We have 15 crystals of four elements. We look for one with a shear modulus of 103.8 GPa, within 4.0 GPa. Each candidate is calculated separately with PBEsol, using VASP.

Start with what is known. Earlier calculations give the following mean nearest-neighbour distances for the candidates.

```
candidate            mean nearest-neighbour distance (Å)
BeCd2SeS2 (P3m1)                                  2.3327
ZnCdSn2Sb4 (I-4)                                  2.7032
SrCa3Br2N2 (Pm)                                   2.6068
Hf2GeSnO8 (Cmmm)                                  1.9777
AlGa4InP6 (R3)                                    2.3689
SiGeSn2O8 (I-4m2)                                 1.7616
MgZn2BeTe4 (P3m1)                                 2.5783
Mn6ZnGeC2 (P4/mmm)                                2.0331
Ba2NbFeO6 (Fm-3m)                                 2.1685
Ba2MnCrO6 (P4/mmm)                                2.1037
ZnAlSbTe (R3m)                                    2.6294
Li2Al3AgTe6 (P31m)                                2.7435
Ba2TiPbO6 (Fm-3m)                                 2.1754
Si2GeSnO8 (Pm)                                    1.8346
Al3GaSb2As2 (P-4m2)                               2.5413
```

Among crystals of four elements, a larger mean nearest-neighbour distance mostly goes with a lower shear modulus. This is known from earlier results, and it guides our choice.

Start with ZnAlSbTe. Its shear modulus is 26.2 GPa. Too low. We move to a smaller mean nearest-neighbour distance and choose Mn6ZnGeC2 (2.0331 Å). This gives 104.3 GPa. This matches the target of 103.8 GPa, so this crystal is the answer.